The aim is to find the biaxial strain in the (010) plane at which Hf2Ti3B2C3 (Cm) has a strain normal to the plane of 0.184 %, within 0.040 %. The runs use PBE in GPAW. The possible settings are -1, -0.5, +0.5 and +1 %. Values between them were not calculated.

The first run is made at +1 %. The result is -0.423 %.

The last result was too low. In general, a crystal that is stretched in a plane usually gets thinner across it. This led to +0.5 % as the next setting, with a result of -0.210 %.

A straight line through the last two runs reaches the target at about -0.42 %. The nearest available setting is -0.5 %. It gives 0.207 %.

The value is within the tolerance of the target, so the search stopped.